Calculations with PBE in VASP 6.6.1 determine at which biaxial strain in the (001) plane the density of TiNiSi2 (P4/mmm) reaches 5.35 g/cm³ within 0.02 g/cm³. Runs exist for -3, -1.5, 0, +1.5 and +3 % and for no other setting.

The first run, at +3 %, gives 5.08 g/cm³. 0 % is chosen next because the value is too low and stretching a crystal usually lowers its density. It gives 5.25 g/cm³.

From a straight line through the last two results, the target lies at about −1.8 %. We run at −1.5 %, the nearest setting available, and obtain 5.35 g/cm³. This meets the target within tolerance, which ends the search.